The aim is to find the strain along [100] under uniaxial stress giving Si3Ge3Sn2 (Cm) a uniaxial stress of -1.29 GPa, accurate to 0.30 GPa. Each run is a PBEsol calculation in VASP 6.6.1. Any answer must be taken from the settings that can actually be run, which are -2, -1, +1 and +2 %.

The search begins with a run at -2 %, giving -2.58 GPa.

So far the result is too low, and we know that more stretching needs more tensile stress. That points to -1 % as the next setting. It gives -1.29 GPa. The result lies within the tolerance, which ends the search after two runs.